Among 9 crystals that contain scandium, I looked for one with a maximum zone-centre phonon frequency without LO shift of 618.2 cm⁻¹, give or take 20.0 cm⁻¹. Each candidate was calculated separately with PET-MAD-S 1.6 in UPET 0.3.1. From earlier calculations we already know the volume per atom of every candidate:

| candidate | structure | volume per atom (Å³) |
|---|---|---|
| YSc2AlN4 | I-4m2 | 11.620 |
| Na3ScBr4F2 | I4/mmm | 34.713 |
| Ba6NaSc | P-6m2 | 51.982 |
| Sc4ZnCdSe8 | C2 | 28.947 |
| ScAg2Au | Heusler | 18.052 |
| ScBN2 | R3m | 10.085 |
| ScTlF4 | P4/mmm | 17.807 |
| LuSc2F9 | Cmmm | 17.306 |
| ScAlAs2 | P3m1 | 25.677 |

Earlier results for crystals that contain scandium show that a larger volume per atom mostly goes with a lower maximum zone-centre phonon frequency without LO shift, so that's a useful guide for picking the next candidate.

First up: ScBN2, with a maximum zone-centre phonon frequency without LO shift of 1029.2 cm⁻¹. Since the result is above the target, I picked a crystal with a larger volume per atom, Sc4ZnCdSe8 with 28.947 Å³, and got 295.4 cm⁻¹. A straight-line fit to the last two points suggests a volume per atom of about 20.650 Å³. That makes ScAg2Au (18.052 Å³) the best remaining pick, and it comes out at 192.4 cm⁻¹. ScAg2Au went in the opposite direction to what the volume per atom suggested, so the volume per atom is only a rough guide. Since the result is below the target, I picked a crystal with a smaller volume per atom, YSc2AlN4 with 11.620 Å³, and got 631.5 cm⁻¹. It's within the tolerance, so this is the one. Total: four runs.